# The volume per atom of Ti3NiS6 (R-3) as a function of biaxial strain in the (0001) plane

At which biaxial strain in the (0001) plane does the volume per atom of Ti3NiS6 (R-3) reach 17.279 Å³, within 0.040 Å³? Calculations with BEEF-vdW in VASP 6.6.1 are used to answer this. Calculations are available at -0.8, 0, +0.8 and +1.6 % and at no other settings.

At +0.8 %, the starting point, the result is 17.395 Å³. With the current result too high, the next step follows from the fact that stretching a crystal usually gives it more volume. That step is -0.8 %, and its value is 16.996 Å³.

The linear estimate from the last two runs is about +0.33 %, and the nearest available setting, 0 %, yields 17.196 Å³. Both 0 % and +0.8 %, adjacent in the list of settings, give results on opposite sides of the target of 17.279 Å³, and neither is close enough. The nearer is 0 %, with 17.196 Å³. Interpolating linearly between them gives about +0.33 %.

Gathered here, in the order of their execution, are all the runs described in this section.

```
strain (%)	volume per atom (Å³)
0.8	17.395
-0.8	16.996
0	17.196
```